Among 12 crystals that contain iron, I look for one with a longitudinal speed of sound of 5.104 km/s, allowing 0.100 km/s either way. Each candidate is calculated separately with MACE-MPA-0 in MACE. I do not need to calculate the mean atomic mass. It is known for all candidates and listed here.

| candidate | structure | mean atomic mass (u) |
|---|---|---|
| AlGaFe2Co4 | P4/nmm | 55.52 |
| TiFeP | half-Heusler | 44.90 |
| FeCoNiPt | Pmmm | 92.14 |
| Fe2Ni2N | P4/mmm | 48.62 |
| AlFeO3 | R3c | 26.16 |
| Fe4Co3Ni | Cmmm | 57.36 |
| FeCoPdPt | Pmmm | 104.07 |
| Fe3Ge | Cu3Au type | 60.04 |
| FeCo3Si4 | R3 | 43.12 |
| Fe4CoNi4Pt | Pm | 71.22 |
| Fe3CoB4 | Imm2 | 33.71 |
| MnFe2 | CdI2 type | 55.54 |

Earlier results for crystals that contain iron show that those with a higher mean atomic mass mostly have a lower longitudinal speed of sound. I use this to guide my choice.

1. First I calculate AlGaFe2Co4, which gives 6.621 km/s.
2. To bring the value down, I go to a crystal with a higher mean atomic mass: FeCoNiPt (92.14 u). It gives 5.210 km/s.
3. The linear estimate from the last two results is a mean atomic mass of about 94.89 u. Among the remaining crystals, FeCoPdPt with 104.07 u is nearest, and its result is 5.064 km/s.

That matches the target of 5.104 km/s, and I stop after three runs.